Here the goal is a mean nearest-neighbour distance of 2.34 Å, to within 0.02 Å, and the candidates are 10 crystals of space group P3m1. Using AM05 in SIESTA, we calculate them one at a time.

To guide the search, the mean atomic mass of each candidate is listed below:

| candidate | mean atomic mass (u) |
|---|---|
| NbSiC2 | 36.25 |
| InAg9SnBi | 117.78 |
| MgCd3O4 | 53.19 |
| TiNbCN | 41.70 |
| In3As2P | 87.55 |
| AlGa5Sb6 | 92.18 |
| TaNbC | 95.29 |
| MgGeAs2 | 61.69 |
| Hf3Ti3Si2C4 | 65.27 |
| TiTa3N2 | 103.12 |

Previous results give us a rule of thumb for crystals of space group P3m1. When their mean atomic mass is higher, their mean nearest-neighbour distance is mostly larger too, and this guides the choice.

First up is MgCd3O4, and its mean nearest-neighbour distance is 2.12 Å. The result is below the target, so we turn to a crystal with a higher mean atomic mass, namely Hf3Ti3Si2C4 (65.27 u), which gives 2.27 Å. That is too low, so the next pick has a higher mean atomic mass: In3As2P, at 87.55 u. It gives 2.61 Å. After three runs, the search comes up empty. Going by the results so far and the rule that guided the search, the crystal we want should have a mean atomic mass between 65.27 u and 87.55 u, yet none of the remaining candidates falls in that window. The closest result was that of Hf3Ti3Si2C4, at 2.27 Å.